Among 9 crystals of three elements, which has a Debye temperature of 305 K, within 10 K? We calculate the Debye temperature for one candidate after another with MACE-MPA-0 in MACE. Values of mean nearest-neighbour distance for the candidates, known from earlier calculations, are given in the table.

```
candidate          mean nearest-neighbour distance (Å)
LaSeO (Cmce)                                     2.410
TiTaN2 (Imm2)                                    2.170
Mg3Cu4O7 (R3m)                                   1.972
LiMg2Ga (Heusler)                                2.886
B3PN2 (Imm2)                                     1.683
Fe2CoNi (Cmmm)                                   2.522
Ti2Co3Ir3 (R-3m)                                 2.643
Mg6ZnS7 (R-3m)                                   2.593
Ca2SiO4 (P2_1/c)                                 1.845
```

In earlier results for crystals of three elements, crystals with a larger mean nearest-neighbour distance mostly have a lower Debye temperature. This rule, which applies to crystals of three elements, directs the search. The first candidate is Mg6ZnS7. Its Debye temperature comes out as 489 K. The value exceeds the target, so the choice moves to a larger mean nearest-neighbour distance. LiMg2Ga (2.886 Å) gives 310 K. This is the required crystal. The search took two runs.